### Selecting among crystals that contain germanium by band gap

Among 15 crystals that contain germanium, we searched for one with a band gap of 3.55 eV, within 0.20 eV, calculating the band gap with HSE06 in the unnamed plane-wave code for one candidate at a time. Structural relaxation had been performed beforehand with PBEsol. The mean atomic mass, already known for every candidate, is listed in the following table.

| candidate | structure | mean atomic mass (u) |
|---|---|---|
| MnRuGe | P6_3/mmc | 76.2 |
| ZrGeO4 | C2/m | 38.0 |
| HfSi4GeN8 | Pm | 34.0 |
| Ge3Sn3P2N6 | P-6 | 51.4 |
| Na6WGeO8 | P2 | 32.7 |
| Fe6SiGeB | P-6 | 49.6 |
| HfGeSn2O8 | Pm | 51.4 |
| MgGeAsN | P3m1 | 46.5 |
| Hf2TiGeO8 | Pm | 50.5 |
| GeS2 | Fdd2 | 45.6 |
| LaCo2Ge2 | I4/mmm | 80.4 |
| GeC3O8 | C2 | 19.7 |
| ZnGe2H6 | I4/mmm | 24.1 |
| SiGeO4 | P-3m1 | 27.5 |
| MgCoGeO4 | Imma | 31.4 |

The selection relied on a trend observed earlier for crystals that contain germanium: where the mean atomic mass was higher, the band gap was mostly smaller.

1. The calculation for HfSi4GeN8, the first candidate, yielded 4.18 eV.
2. The value lay above the target, and the search moved to a higher mean atomic mass. The candidate GeS2, with a mean atomic mass of 45.6 u, gave 3.60 eV.

This value fell within the tolerance, so the crystal was accepted and the search was concluded.